# Effective electron mass of LaScPbO4 (I4mm) as a function of strain along [001] under uniaxial stress: locating a target value

The question addressed here is which strain along [001] under uniaxial stress gives LaScPbO4 (I4mm) an effective electron mass of 0.456 mₑ, to within 0.005 mₑ. Runs are carried out with PBEsol in Quantum ESPRESSO. The available runs are restricted to -1.5, 0, +1.5 and +3 %.

Starting at 0 % yields 0.486 mₑ. Too high so far. A second run, needed to establish the direction, is made at −1.5 % and returns 0.526 mₑ. Fitting a straight line to the last two results puts the target at roughly +1.1 %. The closest setting that can be used is +1.5 %, and it gives 0.453 mₑ. With this the target of 0.456 mₑ is met to within tolerance, and no further runs are needed.